I look for the biaxial strain in the (10-10) plane that gives Nb2CN (R-3m) a density of 8.28 g/cm³, within 0.02 g/cm³. Method: PBEsol, run in VASP 6.6.1. I can only run the calculation at -1.5, -0.75, 0, +0.75 and +1.5 %.

The first run, at 0 %, gives 8.12 g/cm³. I need to correct a value that is too low. Given that stretching a crystal usually lowers its density, the setting to try is -0.75 %. It yields 8.20 g/cm³.

A linear estimate gives about -1.50 %. I take -1.5 %, the nearest setting, and get 8.28 g/cm³. This is close enough to 8.28 g/cm³. The search ends after three runs.